At which pressure does the mean nearest-neighbour distance of Al3Ga3Bi2Sb3As (Cm) come to 2.57 Å, within 0.01 Å? We answer this with PET-MAD-S 1.6 calculations in UPET. Runs are possible only at 0, 1.5, 3, 4.5 and 6 GPa.

The first run, at 0 GPa, gives 2.60 Å.

It is known that pressure usually brings the atoms closer together. With the value too high, the next setting is 1.5 GPa, and it gives 2.57 Å.

That lies within tolerance of the target of 2.57 Å. The search ends after two runs.